# Finding the share of Bi replaced by Sb at which Bi3As5Te6 (Pm) has a given formation energy

We want the formation energy of Bi3As5Te6 (Pm) to be -0.017 eV/atom, within 0.001 eV/atom. The question is which share of Bi replaced by Sb gives this. Calculations with r2SCAN in VASP answer it. The runs can be done at 0, 33.3, 66.7 and 100 %. No other settings are possible.

At 0 %, the first calculation gives -0.023 eV/atom. Since the first run sits at the end of the range and gives a value that is too low, only one direction is open. We try 66.7 %. This gives 0.000 eV/atom. The target falls between the values at 0 % and 66.7 %. The next setting, 33.3 %, lies between them. It gives -0.017 eV/atom. This value is close enough to the target of -0.017 eV/atom. The search stops here.